The aim was to find the biaxial strain in the (0001) plane at which the mean nearest-neighbour distance of TiCdAsP (R3m) reached 2.391 Å within 0.001 Å. This was determined from PBEsol calculations in GPAW. The grid of settings comprised -2, -1, 0, +1 and +2 % only.

The first run, at 0 %, gave 2.389 Å. The value obtained so far was too low. Since stretching a crystal usually moves its atoms apart, the next run used +1 %, which gave 2.395 Å. Although the target of 2.391 Å fell between the results of the adjacent settings 0 % and +1 %, neither was within the tolerance. The nearest result was 2.389 Å, obtained with 0 %. Interpolating linearly gave an estimate of about +0.3 % for the target.